The minimum direct gap of crystals of space group I-42m: finding a match to a target

Among 11 crystals of space group I-42m, one with a minimum direct gap of 0.313 eV, within 0.060 eV, is sought. Candidates are calculated one at a time with LDA in GPAW.

Known values of formation energy from earlier calculations:

```
candidate,formation energy (eV/atom)
CaTi2PbO6,-3.050
ZnCu2SiS4,-0.680
Ga3InP4,-0.340
ZnCu2SiTe4,-0.146
MgCu2SiS4,-0.838
Al3InP4,-0.515
Li2ZnSnS4,-0.983
LuYAl2O6,-3.643
GaCu2BS4,-0.571
In4AsP3,-0.224
ZnCu2SiSe4,-0.385
```

For crystals of space group I-42m, earlier results link a higher formation energy to lower values of minimum direct gap in most cases, which guides the choice of candidate.

The first result, for ZnCu2SiSe4, is 0.420 eV.

The value is too high, so Ga3InP4 is tried next for its higher formation energy of -0.340 eV/atom. It gives 1.321 eV.

Moving to Ga3InP4 took the result away from the target, so the formation energy is only a rough guide. The search goes on. Since the value is too high, we choose ZnCu2SiTe4, with a higher formation energy of -0.146 eV/atom, and obtain 0.282 eV.

The search therefore ends here with the crystal sought.